**Screening films that contain selenium for a prescribed electron affinity**

Calculations with PBE0@PBE in GPAW are used to search 15 films that contain selenium for one with an electron affinity of 3.27 eV, within 0.07 eV. Only one candidate is calculated at a time. All structures used here had been relaxed beforehand, with r2SCAN.

The following values of the band gap are available from earlier calculations.

| candidate | crystal structure | film | band gap (eV) |
|---|---|---|---|
| CdSe(110) | zinc blende | 4.3 Å | 3.436 |
| Zn5SeS4(100) | Imm2 | 5.7 Å | 4.097 |
| Mg5Te3Se2(100) | C2/m | 9.2 Å | 3.018 |
| TlSe(101) | I4/mcm | 8.1 Å | 2.264 |
| MgZnSe2(11-20) | P3m1 | 10.4 Å | 3.963 |
| Ga2SeS(100) | Pmn2_1 | 9.3 Å | 2.522 |
| ZnCd2Te2Se(010) | Imm2 | 6.6 Å | 2.580 |
| NaInSe2(11-20) | R-3m | 7.9 Å | 3.315 |
| BaSe(001) | rock salt | 16.7 Å | 3.488 |
| Rb2Se(110) | antifluorite | 17.2 Å | 3.098 |
| Ge6TeSe5(010) | Cm | 5.9 Å | 2.097 |
| SrSe(110) | rock salt | 11.0 Å | 3.255 |
| Zn2CdSe3(11-20) | P3m1 | 4.1 Å | 3.863 |
| PbSe(001) | rock salt | 9.3 Å | 1.862 |
| TlAgSe(010) | Pnma | 4.6 Å | 2.371 |

Among films that contain selenium, a larger band gap has mostly been found to go with a smaller electron affinity. The choice of candidates is guided accordingly.

For NaInSe2(11-20), taken first, the electron affinity comes out as 3.06 eV. A value below the target calls for a crystal with a smaller band gap. The choice falls on Rb2Se(110) (3.098 eV), which yields 1.32 eV. The outcome for Rb2Se(110) moves away from the target, so the band gap is seen to be an imperfect guide. The search is continued with the remaining candidates. Since the result falls short of the target, the next candidate should have a smaller band gap. PbSe(001) is chosen (1.862 eV), and 3.25 eV is obtained. The crystal sought has thus been found, after three runs.